Goal: among 11 crystals of space group R3m, find one with a band gap of 1.8 eV (tolerance 0.1 eV). Each candidate is calculated separately in FLEUR MaX-R8.1 at the PBEsol level. Geometries come from an earlier relaxation with PBE.

Candidates with their known mean atomic mass:

```
candidate,mean atomic mass (u)
GeSiC2,31.2
InAuTeS,117.9
GaInSbP,84.3
KLaBr2Cl2,68.1
SiC,20.0
GaInSbAs,95.3
SiSnC2,42.7
LiCuIBr,69.3
MgZn4O5,36.6
GaInAs2,83.6
Zn2SeS,60.4
```

Guide for the choice: in earlier results for crystals of space group R3m, a higher mean atomic mass mostly comes with a smaller band gap.

1. Run 1 is SiSnC2. Result: 0.9 eV.
2. To bring the value up, GeSiC2 is chosen (mean atomic mass 31.2 u, lower). Result: 1.3 eV.
3. The result lies below the target. The next candidate therefore has a lower mean atomic mass: SiC, at 20.0 u, which gives 1.8 eV.

The value for SiC, 1.8 eV, meets the target.